Screening crystals of space group P-3m1 for a chosen shear modulus

Among 9 crystals of space group P-3m1, find one with a shear modulus of 44.92 GPa (tolerance 6.00 GPa). Calculations: RPBE in SIESTA, one candidate per run. Here are the candidates with their mean nearest-neighbour distance, taken from earlier calculations:

```
candidate,mean nearest-neighbour distance (Å)
GaInCu2O4,1.96
TiMoN2,2.16
HfMoN2,2.24
CdPb2Te3,3.23
ScGaCu2O4,1.94
CdPb2S3,2.93
CdPb2Se3,3.05
Lu2Mg9Sc,3.24
Ba2AgAuBi2,3.21
```

Among crystals of space group P-3m1, those with a larger mean nearest-neighbour distance have mostly had a lower shear modulus in earlier results. That guides which candidate to try.

GaInCu2O4 goes first and gives a shear modulus of 32.29 GPa. As the value fell short of the target, ScGaCu2O4, whose mean nearest-neighbour distance is smaller at 1.94 Å, was calculated next and gave 44.44 GPa. This crystal fits, so the search stops.